Tuning the volume per atom of Ge2TeS (R3m) by biaxial strain in the (10-10) plane

For Ge2TeS (R3m), the volume per atom depends on the biaxial strain in the (10-10) plane. Using PBEsol in GPAW, we search for the biaxial strain in the (10-10) plane that gives 22.72 Å³, within 0.02 Å³. Consider only 0, +0.5, +1 and +1.5 %, since runs at any other setting are not possible here.

A first calculation at 0 % gives 22.41 Å³. The value so far is too low. Since stretching a crystal usually gives it more volume, the next setting is +0.5 %. It gives 22.55 Å³. A linear estimate based on the last two runs gives about +1.11 %. At +1 %, the nearest available setting, the result is 22.71 Å³. The result is within the tolerance of the target value, so no further run is needed. The search took three runs.